The question addressed is which biaxial strain in the (111) plane gives Li2AuSn (F-43m) a density of 7.71 g/cm³ to within 0.02 g/cm³. The answer comes from a series of SevenNet-l3i5 calculations in SevenNet. Runs are possible only at the following settings: -2.4, -1.2, 0, +1.2 and +2.4 %.

The initial run is made at -2.4 % and returns 8.00 g/cm³. The latest result is too high. The next setting is taken from the side indicated by the fact that stretching a crystal usually lowers its density, so the search proceeds to 0 %, where the value is 7.81 g/cm³.

A linear estimate based on the last two runs gives about +1.3 %, and the run at the nearest available setting, +1.2 %, results in 7.70 g/cm³. This result lies within the tolerance around the target of 7.71 g/cm³, so the search stops here after three runs.